### Crystals of three elements: search by Young's modulus

The task is to find, among 12 crystals of three elements, one with a Young's modulus within 9.00 GPa of 252.65 GPa. Each candidate requires a separate MACE-MPA-0 calculation in MACE. For each candidate, the volume per atom is available from earlier calculations. The values are these:

| candidate | structure | volume per atom (Å³) |
|---|---|---|
| NbWMo2 | Heusler | 16.4 |
| Co5NiPd | Cm | 11.7 |
| La3YCl12 | P-6 | 26.7 |
| KHgSe | C2/m | 32.0 |
| Sn5Te4Se | I4/mmm | 31.7 |
| B7Sb3P4 | R3m | 14.6 |
| Si3GeSn2 | F222 | 20.3 |
| Hf3Ge3N8 | Pm | 14.4 |
| Cs3CuF5 | P4/mbm | 23.8 |
| VFeSi2 | P2_1 | 12.0 |
| ScNbO4 | P2/c | 12.1 |
| CaNiO2 | R-3m | 11.5 |

Among crystals of three elements, a larger volume per atom has in earlier results mostly gone with a lower Young's modulus. The choice of candidates follows this rule.

1. Run 1: B7Sb3P4, 154.57 GPa.
2. The result falls short of the target. The next candidate has a smaller volume per atom: Co5NiPd (11.7 Å³), giving 248.32 GPa.

This is the crystal sought. The search is complete after two runs.